Calculations with r2SCAN in VASP are used to find which of 12 crystals of space group Pm has a minimum direct gap of 1.911 eV, within 0.100 eV. They are made for one candidate at a time. The crystal structures had been relaxed beforehand with another method, LDA. For every candidate the mean atomic mass is already known, and the table below lists it.

| candidate | mean atomic mass (u) |
|---|---|
| GaIn7As8 | 92 |
| Na2H2SeO | 24 |
| Al2InBAs4 | 60 |
| Si5PbN8 | 33 |
| CaCdSn2O4 | 57 |
| MgZn2CdO4 | 41 |
| Al2InBP4 | 38 |
| Mg3Zn5O8 | 33 |
| Al7GaAs8 | 54 |
| TaNbO5 | 51 |
| Al2InBSb4 | 83 |
| BaSrTe2O6 | 58 |

In earlier results for crystals of space group Pm, the crystals whose mean atomic mass is higher mostly have a minimum direct gap that is smaller. This trend guides the choice.

For BaSrTe2O6, the first candidate, the calculation gives a minimum direct gap of 2.174 eV. The result lies above the target. We therefore turn to a crystal with a higher mean atomic mass, namely Al2InBSb4 (83 u), and obtain 0.269 eV. By a linear estimate the target should lie at a mean atomic mass of about 61 u. No remaining candidate is closer than Al2InBAs4, at 60 u, and its result is 0.821 eV. The search therefore finishes without finding the crystal it was meant to find. From the values obtained and the rule behind the choice of candidates, one expects that crystal to have a mean atomic mass in the range from 58 u to 60 u. The candidates still untried all lie outside this range. The closest value seen so far is 2.174 eV, obtained for BaSrTe2O6.